Using VASP with r2SCANh, candidates among 11 crystals of two elements are calculated one by one until one has a band gap of 4.3 eV, within 0.1 eV. All calculations start from structures relaxed with HSE06+D3. Already available for all candidates is the mean atomic mass:

| candidate | structure | mean atomic mass (u) |
|---|---|---|
| SnS2 | P2_1/c | 60.94 |
| AsCl5 | C2/m | 42.03 |
| GaS | R-3m | 50.89 |
| HgCl2 | Pnma | 90.50 |
| HgS | P3_221 | 116.33 |
| Sb2Te3 | R-3m | 125.26 |
| SiS2 | P2_1/c | 30.74 |
| SiS2 | CdI2 type | 30.74 |
| CO2 | rutile | 14.67 |
| GeS2 | P2_1/c | 45.58 |
| GaSe | R3m | 74.35 |

Guide for the choice: in earlier results for crystals of two elements, a higher mean atomic mass mostly comes with a smaller band gap.

1. Beginning with SnS2 gives 3.0 eV.
2. The result is below target. Next comes AsCl5, whose mean atomic mass is lower at 42.03 u, and it gives 2.2 eV.
3. The rule of thumb fails for AsCl5: its result lies further off. The mean atomic mass is only a rough guide. To bring the value up, CO2 is chosen (mean atomic mass 14.67 u, lower). Result: 8.1 eV.
4. The result is above target. Next comes SiS2 (P2_1/c), whose mean atomic mass is higher at 30.74 u, and it gives 4.3 eV.

This crystal fits the target, and the search ends after four runs.